We search for the biaxial strain in the (010) plane that sets the volume per atom of Cd3TeSe2 (Cmc2_1) to 29.408 Å³ within 0.060 Å³. Each run uses PBEsol in SIESTA. Calculations are available only at -2, -1, 0, +1 and +2 %.

We start at 0 %. This gives 29.710 Å³. The result to date is too high. The next step follows from the fact that stretching a crystal usually gives it more volume. Setting -1 % gives 29.424 Å³. With this result inside the tolerance, the search stops.